The task is to find the pressure that gives Li2O (antifluorite) a lattice parameter a of 4.5076 Å. The result may differ from the target by 0.0070 Å. Each run uses PBEsol in VASP 6.6.1. The only settings that can be computed are 0, 2.5, 5 and 10 GPa.

We begin with a run at 0 GPa. This gives 4.5855 Å. At this point the value is too high. The relevant fact is that pressure usually shortens the lattice parameters. This points to 2.5 GPa as the next setting. The run gives 4.5429 Å. The last two runs define a straight line. That line meets the target at about 4.6 GPa. The next run is at the nearest available setting, 5 GPa, and gives 4.5046 Å. The result falls inside the tolerance. The search is complete.